This memo reports a search for the strain along [1-100] under uniaxial stress at which WN (WC type) has a volume per atom of 10.229 Å³, to within 0.005 Å³. All runs use r2SCAN in VASP. Only the following settings can be checked: -1, -0.5, 0, +0.5 and +1 %.

First, at -1 %: 10.203 Å³. At this stage the value is too low. Given that stretching a crystal usually gives it more volume, -0.5 % is the setting to try. It returns 10.227 Å³. This lies within tolerance of the target of 10.229 Å³, and the search ends after two runs.